My question here is simple: what pressure brings the lattice parameter a of Ti2FeS4 (spinel) to 9.736 Å, give or take 0.009 Å? To find out, I ran PBEsol calculations in Quantum ESPRESSO 7.5. Only the following settings could be computed: 0, 2, 4 and 6 GPa.

At 0 GPa, the result is 9.862 Å.
So far the value was too high. It is well established that pressure usually shortens the lattice parameters, so the next setting to try was 4 GPa, and it gave 9.741 Å.
That result lies within the tolerance, so two runs were all it took.